Identification of a crystal with a target maximum zone-centre phonon frequency without LO shift among crystals that contain tin

Among 11 crystals that contain tin, the one with a maximum zone-centre phonon frequency without LO shift of 655.79 cm⁻¹, within 30.00 cm⁻¹, was sought. The maximum zone-centre phonon frequency without LO shift was calculated for one candidate at a time at the PBEsol level with VASP.

Values of the mean atomic mass, available for all candidates beforehand, are collected below.

```
candidate           mean atomic mass (u)
CuAu2Sn (Heusler)                 144.05
Hf3Sn (Fm-3m)                     163.55
CoNiCuSn (F-43m)                   74.97
Si3SnC4 (Amm2)                     31.38
LiAg2Sn (Heusler)                  85.35
Nb2SnO6 (P-3m1)                    44.50
InNiAuSn (P3m1)                   122.30
Rb2SnI4BrCl (I4mm)                101.40
ZnCdNiSn (P3m1)                    88.80
Ag2AuSn (Heusler)                 132.85
Si2SnO6 (C2/c)                     30.10
```

For crystals that contain tin, earlier results indicate that the maximum zone-centre phonon frequency without LO shift is mostly lower when the mean atomic mass is higher. This relation was applied in selecting the candidates.

For LiAg2Sn, the first candidate, the maximum zone-centre phonon frequency without LO shift was calculated as 288.30 cm⁻¹. A crystal with a lower mean atomic mass was required, since the result was too low. For Si3SnC4, with 31.38 u, the calculation yielded 833.81 cm⁻¹. A straight line through the last two results put the target at a mean atomic mass of about 48.99 u. Of the candidates left, Nb2SnO6 came nearest, at 44.50 u, and gave 670.62 cm⁻¹. This crystal is therefore the one that was sought, and the search was ended.